Goal: a density of 8.67 g/cm³ for BiFeO3 (R3c), within 0.02 g/cm³, by varying the biaxial strain in the (10-10) plane. All runs use PBE in VASP. The available settings are -3, -2, -1 and 0 %. Runs at other settings are not possible.

The search starts at 0 % with a result of 8.36 g/cm³. With the value too low, the search moves toward -1 % because stretching a crystal usually lowers its density. That run gives 8.46 g/cm³.

From a straight line through the last two results, the target lies near -3.1 %. At -3 %, the closest available setting, the result is 8.67 g/cm³. The target is met at -3 %, with 8.67 g/cm³.